Finding the biaxial strain in the (001) plane that gives Si2GeSnO8 (Pm) a chosen volume per atom

Sought: the biaxial strain in the (001) plane at which Si2GeSnO8 (Pm) has a volume per atom of 9.299 Å³, within 0.010 Å³. Calculations with PBEsol in the unnamed plane-wave code. The available settings are limited to -1.5, -0.75, 0, +0.75 and +1.5 %.

At +0.75 %: 9.329 Å³. As stretching a crystal usually gives it more volume, a value that is too high points to -0.75 %. That run gives 9.199 Å³. The target lies between the results at -0.75 % and +0.75 %, so next 0 %: 9.264 Å³. The available settings cannot reach 9.299 Å³ within tolerance. It falls between the results for the neighbours 0 % and +0.75 %, of which +0.75 % is nearer at 9.329 Å³. Linear interpolation suggests a setting of about +0.40 %.